### Matching a required band gap within crystals that contain gallium

Which of 9 crystals that contain gallium has a band gap of 0.431 eV, within 0.040 eV? The band gap is calculated with LDA in GPAW 26.7.0, one candidate at a time. The calculations were performed on structures previously relaxed at the r2SCAN+D3(BJ) level.

The following table gives the mean atomic mass, already known, for every candidate.

```
candidate    structure  mean atomic mass (u)
GaIn3S4             Pm                 67.80
Ga4Hg4Se7S        P3m1                104.13
GaIn3Se2S2          Pm                 79.53
Ga3SbTe4Se2         Pm                 99.93
Ga2SeS            C2/m                 62.62
GaTlS2            P3m1                 84.56
Ga4Te2SeS           Cm                 80.64
GaB3N4            Imm2                 19.77
Ga2PN             P3m1                 46.11
```

In earlier results for crystals that contain gallium, the mean atomic mass and the band gap mostly change in opposite directions: a higher mean atomic mass is accompanied by a smaller band gap. The choice of candidates follows this trend.

1. The first candidate is GaTlS2, and its band gap comes out as 0.223 eV.
2. As the value lies below the target, GaIn3S4 is selected, having a lower mean atomic mass of 67.80 u. It gives 0.678 eV.
3. A straight line through the last two results puts the target at a mean atomic mass of about 76.90 u. Of the remaining candidates, GaIn3Se2S2 comes nearest (79.53 u) and gives 0.440 eV.

The target, 0.431 eV, is met by this crystal, which is therefore the one sought.